**Finding the biaxial strain in the (001) plane that gives HfWO4 (P2_1) a chosen mean nearest-neighbour distance**

At which biaxial strain in the (001) plane does the mean nearest-neighbour distance of HfWO4 (P2_1) reach 2.0792 Å, within 0.0006 Å? Calculations with PBE in VASP answer this. Only the settings -1.5, 0, +1.5 and +3 % are available for runs.

At 0 %, the first run yields 2.0688 Å. It is known that stretching a crystal usually moves its atoms apart. As the value obtained so far is too low, the search moves to +1.5 %, and the result there is 2.0732 Å. The last two results, joined by a straight line, reach the target at about +3.5 %. A run at +3 %, the nearest setting, gives 2.0793 Å. Since this falls within the tolerance, the search is complete after three runs.